Our task concerns Si3Ge2SnC2 (P3m1). We look for the biaxial strain in the (0001) plane at which its in-plane stress is -4.82 GPa, within 0.40 GPa. The calculations use PET-MAD-S 1.6 and run in UPET. Keep in mind that only a few settings are available. They are -2, -1, +1 and +2 %.

Our starting point is +1 %. There the calculation gives 2.19 GPa. The current value is too high. Here the physics helps, since more stretching needs more tensile stress. The next setting is therefore -1 %. It gives -2.26 GPa. From the last two runs, a linear estimate gives about -2.2 %. The nearest available setting is -2 %. It yields -4.62 GPa. This result is within the tolerance. No more runs are needed.